To find the share of Ge replaced by Si at which Ge2N2O (Cmc2_1) has a lattice parameter a of 9.43 Å (within 0.03 Å), I ran a series of SevenNet-0 calculations with SevenNet. Only 0, 25, 50, 75 and 100 % are available as settings for the runs.

Starting at 25 %, the calculation yields 9.31 Å. The value is below the target. With only one run there is no way to know which direction helps, so a second calculation at 0 % follows and yields 9.44 Å. The result is within the tolerance, which ends the search after two runs.